The aim is to locate the strain along [001] under uniaxial stress for which the volume per atom of SbNO (I2_12_12_1) comes to 19.970 Å³ within 0.020 Å³, using PBEsol in the unnamed plane-wave code. The calculations can only be done at -4.5, -3, -1.5 and 0 %, not at values in between.

Starting at -1.5 %, the calculation yields 19.866 Å³.

The value so far is too low, and since stretching a crystal usually gives it more volume, the next setting to try is 0 %, which gives 19.975 Å³.

That is within the tolerance of the target, so the search stops here.